The question here is which of 9 crystals that contain silver reaches a density of 6.023 g/cm³, within 0.200 g/cm³. Candidates are calculated one after the other with HSE06, using the unnamed code.

The search uses the mean atomic mass of each candidate, already known and given in this table.

```json
[
  {"candidate": "InAgS2", "structure": "R-3m", "mean atomic mass (u)": 71.7},
  {"candidate": "InAg", "structure": "Pmma", "mean atomic mass (u)": 111.3},
  {"candidate": "LiAgB2O4", "structure": "I-4", "mean atomic mass (u)": 25.1},
  {"candidate": "TiCu4Ag", "structure": "F-43m", "mean atomic mass (u)": 68.3},
  {"candidate": "MnAlCdAgO4", "structure": "I-4", "mean atomic mass (u)": 45.8},
  {"candidate": "Mg2AlAgS4", "structure": "I-42m", "mean atomic mass (u)": 39.0},
  {"candidate": "Ag2SeO4", "structure": "Fddd", "mean atomic mass (u)": 51.2},
  {"candidate": "SrAg2Ge2", "structure": "I4/mmm", "mean atomic mass (u)": 89.7},
  {"candidate": "Cu2AgSn", "structure": "Amm2", "mean atomic mass (u)": 88.4}
]
```

The choice of candidates is guided by earlier results for crystals that contain silver. In these, a higher mean atomic mass has mostly come with a higher density.

1. The search starts with SrAg2Ge2, whose density turns out to be 6.862 g/cm³.
2. To bring the result down, the search picks a crystal with a lower mean atomic mass: InAgS2 (71.7 u). It gives 5.935 g/cm³.

With this result the search is complete. It took two runs in total.